The runs below search 16 crystals that contain palladium for one whose net spin moment per atom is 2.1 μB, allowing 0.1 μB either way. Each run covers one candidate and uses WC in SIESTA 5.4.2. The crystal structures had been relaxed with PBEsol before these calculations were made.

Listed below is the density of states near the Fermi level for each candidate, known from calculations carried out earlier.

```
candidate    structure  DOS within 0.2 eV of the Fermi level (states/eV per atom)
Fe3Co2Pd        P4/mmm                                                        0.6
FePd              R-3m                                                        0.8
Fe3Pd             R-3m                                                        0.9
NiPd              C2/m                                                        1.5
CoPd6Pt           R-3m                                                        1.4
Ni3Pd             Imm2                                                        1.9
CoNiPd2           Pmm2                                                        1.0
Co3Pd2PtSi3       Amm2                                                        0.9
Ni3Pd4            R-3m                                                        1.6
Fe2PdPt           Pmmm                                                        0.6
Co3Pd2RuSi3       Amm2                                                        0.9
Ni2PdPt           C2/m                                                        1.5
Mn3Pd3AsP2         P-6                                                        0.7
Ni3Pd             R-3m                                                        1.6
Co2AgPd           P2/m                                                        1.2
Fe3Ni2Pd          C2/m                                                        0.8
```

Within crystals that contain palladium, previous results show an opposite trend between the two properties: as the density of states near the Fermi level increases, the net spin moment per atom mostly decreases. The next candidate is chosen with this in mind.

The search begins with Ni3Pd4, which gives 0.5 μB. To bring the result up, the search picks a crystal with a lower density of states near the Fermi level: Fe3Co2Pd (0.6 states/eV per atom). It gives 2.0 μB. At 2.0 μB, the value for Fe3Co2Pd is close enough to 2.1 μB, and the search stops after two runs.